I ask which of 11 crystals of space group P4/mmm has a formation energy of -1.25 eV/atom, within 0.08 eV/atom, and calculate the formation energy one candidate at a time with PBE in VASP.

The mean nearest-neighbour distance of each candidate is known from earlier calculations and is listed in the table below.

| candidate | mean nearest-neighbour distance (Å) |
|---|---|
| Sr2HfPbO6 | 2.25 |
| TiNbAl2Pt4 | 2.74 |
| CoNi3Si8 | 2.33 |
| Mn2GaAu | 2.71 |
| SrFeNO2 | 2.06 |
| NiCu2Ag | 2.63 |
| NaLaRu2O6 | 2.10 |
| TiSiPb2O6 | 2.04 |
| AlNi | 2.51 |
| TaNb2AlW4 | 2.78 |
| MgSn3O4 | 2.22 |

I guide the selection by a trend seen in earlier results for crystals of space group P4/mmm: a larger mean nearest-neighbour distance mostly comes with a higher formation energy.

I start with AlNi, whose formation energy comes out as -0.66 eV/atom. The value lies above the target, so I select CoNi3Si8, with a smaller mean nearest-neighbour distance of 2.33 Å. I find -0.40 eV/atom. CoNi3Si8 does not follow the rule of thumb, indicating that factors other than the mean nearest-neighbour distance also count. With the result above the target, I move to TiSiPb2O6, whose mean nearest-neighbour distance of 2.04 Å is smaller. The calculation gives -2.07 eV/atom. A straight line through the last two results puts the target at a mean nearest-neighbour distance of about 2.18 Å. Of the remaining candidates, MgSn3O4 (2.22 Å) comes closest and gives -1.30 eV/atom. This crystal matches the target of -1.25 eV/atom within the tolerance, so it is the one I was looking for. The search took four runs.